This page tracks a search: what biaxial strain in the (001) plane brings the minimum direct gap of CsCdCl3 (cubic perovskite) to 1.96 eV, to within 0.01 eV? The calculations use PBEsol in Elk. We take the structures from an earlier relaxation with r2SCAN. We pick the answer from 0, +1.5, +3 and +4.5 %, because those are the only settings we can run.

At 0 %, the first calculation yields 2.12 eV. Our first run sits at an extreme setting, and its value comes out too high. Only settings on one side remain, so we try +3 % next, which gives 1.96 eV. With this result inside the tolerance, the search is complete.